Selecting from crystals that contain tellurium by density

We search 12 crystals that contain tellurium for one with a density of 3.55 g/cm³ to within 0.20 g/cm³. Candidates are calculated one after another using PBEsol in VASP.

The mean atomic mass of each candidate is already known and is listed below.

\begin{tabular}{lrr}
\hline
candidate & structure & mean atomic mass (u) \\
\hline
CdHgTeSe & Pm & 130 \\
GaIn3Te2Se2 & C2 & 103 \\
Ge6TeSe2S3 & P2/m & 68 \\
Mg4As2Te & P4/mmm & 54 \\
Mg3Te2Se & P3m1 & 68 \\
Hg4TeS3 & Cm & 128 \\
In2TeSe & P4/mmm & 109 \\
LaCeSb2Te2 & P4mm & 130 \\
Pd2TeSeS2 & Pc & 81 \\
Mg3PbTe2Se2 & Cm & 87 \\
AsTe3 & R3m & 114 \\
Pb4TeSeS2 & C2/m & 137 \\
\hline
\end{tabular}

Earlier results for crystals that contain tellurium show a tendency for the density to be higher when the mean atomic mass is higher. This is used to guide the selection. A first calculation for GaIn3Te2Se2 yields 6.18 g/cm³. The value exceeds the target, so we turn to a lower mean atomic mass and calculate Mg4As2Te (54 u), which yields 3.60 g/cm³. The search thus ends with this crystal, which meets the target within the tolerance.